# Finding a crystal with a given transverse speed of sound among crystals of three elements

We now ask which of 12 crystals of three elements has a transverse speed of sound of 3.72 km/s, within 0.07 km/s, calculating the transverse speed of sound for one candidate at a time with MACE-MPA-0 in MACE.

The table below gives the mean nearest-neighbour distance of every candidate, taken from earlier calculations.

| candidate | mean nearest-neighbour distance (Å) |
|---|---|
| TaIr2W (P4/mmm) | 2.76 |
| MnFeNi6 (P4/mmm) | 2.50 |
| TaMoN2 (Pmm2) | 2.20 |
| Ga4InN5 (I-4) | 1.98 |
| Al6Cu5Ag (Pmmm) | 2.62 |
| NbCr3N4 (P4/mmm) | 2.04 |
| Ni4P3S5 (R3) | 2.19 |
| CaZnCu4 (P-6m2) | 2.60 |
| MnCd4Te5 (Imm2) | 2.83 |
| Mg3Ge2O7 (Cmc2_1) | 1.94 |
| CoRu2W (P4/mmm) | 2.66 |
| Ti7IrSi8 (Pm) | 2.46 |

For crystals of three elements, earlier results suggest that the mean nearest-neighbour distance and the transverse speed of sound tend to move in opposite directions: a larger mean nearest-neighbour distance mostly comes with a lower transverse speed of sound. This helps us choose among the candidates.

1. Our first choice is TaMoN2, for which we obtain 3.62 km/s.
2. As the last result is too low, we pick Ni4P3S5, whose mean nearest-neighbour distance of 2.19 Å is smaller, and find 3.60 km/s.
3. Against the rule of thumb, the result for Ni4P3S5 moved away from the target, so the mean nearest-neighbour distance alone does not settle the matter. We proceed with the next step. Since the value is too low, the search turns to a smaller mean nearest-neighbour distance, choosing NbCr3N4 (2.04 Å). It gives 2.83 km/s.
4. The rule of thumb fails for NbCr3N4, whose result lies further from the target, and this reminds us that the mean nearest-neighbour distance is not the only influence. We carry on with the search. To raise the result, a candidate with a smaller mean nearest-neighbour distance is selected: Mg3Ge2O7 (1.94 Å), giving 4.44 km/s.
5. If we draw a straight line through the last two results, the target falls at a mean nearest-neighbour distance of roughly 1.98 Å. The closest remaining candidate is Ga4InN5, at 1.98 Å, which yields 3.73 km/s.

That falls within the tolerance, so the search ends here with this crystal after five runs.